# Search over share of N replaced by P for a wanted Debye temperature of YN (rock salt)

This search looked for the share of N replaced by P that brought the Debye temperature of YN (rock salt) to 419.85 K, with a tolerance of 8.00 K, using PET-OMat-S in UPET. The set of settings at which runs could be made was restricted to 0, 25, 50, 75 and 100 %.

At 50 %, the first run gave 476.45 K. The result was too high. With only one point, the direction was unknown, so 75 % was tried next, and it gave 435.74 K. The change was in the right direction but too small. A run further on, at 100 %, gave 415.35 K. The result lay close enough to the target of 419.85 K, so the search stopped here.